**Matching a target effective hole mass among crystals that contain antimony**

Which of 13 crystals that contain antimony has an effective hole mass of 0.33 mₑ, within 0.02 mₑ? The effective hole mass is calculated for one candidate at a time, with mBJ in VASP. Before these calculations, all structures were relaxed with PBEsol. The band gap of each candidate is known from earlier calculations and is listed below.

| candidate | structure | band gap (eV) |
|---|---|---|
| SnSb2O6 | P-31m | 1.77 |
| Al10Sb3As2P5 | Pm | 1.33 |
| Na2LiSb | P6_3mc | 1.85 |
| Al3InSb2As2 | Pm | 1.30 |
| Al5Sb3As2 | I-4m2 | 1.45 |
| In4SbP3 | P-43m | 0.81 |
| AlGa3SbAs3 | Pm | 0.70 |
| Li3Sb | P6_3/mmc | 1.04 |
| Al2GaInSb2As2 | Pm | 0.76 |
| In3SbP2 | I-4m2 | 0.72 |
| GaIn3Sb3As | Cm | 0.38 |
| AlGa2InSb4 | Cm | 0.59 |
| Sn2Sb2O7 | P2_1/c | 2.31 |

Earlier results for crystals that contain antimony show that those with a larger band gap mostly have a larger effective hole mass. This guides the choice of candidates.

The first candidate is AlGa2InSb4, and its effective hole mass comes out as 0.13 mₑ.

To bring the value up, the search moves to a larger band gap. With 0.72 eV, In3SbP2 is chosen, and it gives 0.17 mₑ.

A linear estimate based on the last two results points to a band gap of about 1.24 eV, and Al3InSb2As2, the nearest remaining candidate at 1.30 eV, yields 0.26 mₑ.

Next comes SnSb2O6, whose band gap of 1.77 eV is closest to the linear estimate of 1.75 eV. Its result is 0.65 mₑ.

A linear estimate from the last two results places the target near a band gap of 1.38 eV. The closest remaining candidate is Al10Sb3As2P5 (1.33 eV), which yields 0.36 mₑ.

No match was found. The expected band gap lies between 1.30 eV and 1.33 eV, based on the results collected and on the rule that steered the search. None of the candidates not yet tried falls inside this interval. The one that came closest was Al10Sb3As2P5, with 0.36 mₑ.